Among 8 crystals of space group P3m1, we seek one with a bulk modulus of 62.5 GPa, allowing a deviation of 6.0 GPa. Each candidate is calculated separately with PBEsol, using the unnamed code. The following table lists the candidates together with their volume per atom, which earlier calculations had already provided.

| candidate | volume per atom (Å³) |
|---|---|
| Zn5HgTe3Se3 | 26.1 |
| ZrMo2CN2 | 10.6 |
| AlIn5As3N3 | 20.4 |
| HfMo2SiC4 | 12.7 |
| ZrTa2SiC4 | 13.4 |
| Al2PN | 14.9 |
| B2PN | 8.7 |
| Ga2PN | 15.5 |

For crystals of space group P3m1, earlier results show that the volume per atom and the bulk modulus mostly move in opposite directions, with a larger volume per atom usually meaning a lower bulk modulus. This pattern guided which candidates were tried.

1. A first calculation, for ZrTa2SiC4, returns 189.6 GPa.
2. Since the value lies above the target, the search moves to a larger volume per atom and takes AlIn5As3N3 (20.4 Å³), which yields 81.6 GPa.
3. To bring the value down, the search turns to Zn5HgTe3Se3, which has a larger volume per atom of 26.1 Å³. Its result is 53.1 GPa.

For this search, the expected volume per atom lay between 20.4 Å³ and 26.1 Å³, as indicated by the results so far and by the rule used to choose candidates. Since no untried candidate has a volume per atom in that window, the search was ended there. The closest value came from Zn5HgTe3Se3, at 53.1 GPa.